The task is to find a crystal with a maximum zone-centre phonon frequency without LO shift of 180 cm⁻¹, within 20 cm⁻¹, among 10 crystals that contain tungsten. Each candidate is calculated separately with MACE-MPA-0 in MACE. The mean atomic mass of every candidate is already known. The table lists it.

| candidate | structure | mean atomic mass (u) |
|---|---|---|
| Al4Ni2W3 | C222 | 86 |
| TaAlW | P-6m2 | 131 |
| TaW6 | C2/m | 183 |
| WMo3N4 | P-3m1 | 66 |
| TaW3C2N2 | Pmm2 | 98 |
| TaCo2W2 | I4/mmm | 133 |
| V5WN6 | C2/m | 44 |
| HfIr2WO8 | Pmmm | 73 |
| V2W2CN3 | Pmm2 | 65 |
| WSiC2 | P-4m2 | 59 |

Among crystals that contain tungsten, a higher mean atomic mass has in earlier results mostly gone together with a lower maximum zone-centre phonon frequency without LO shift. The search draws on this tendency.

A first calculation for HfIr2WO8 gives a maximum zone-centre phonon frequency without LO shift of 719 cm⁻¹. Since the value is too high, the next candidate should have a higher mean atomic mass. For TaCo2W2 (133 u), the result is 173 cm⁻¹. This lies within the tolerance. This crystal is the one that was sought.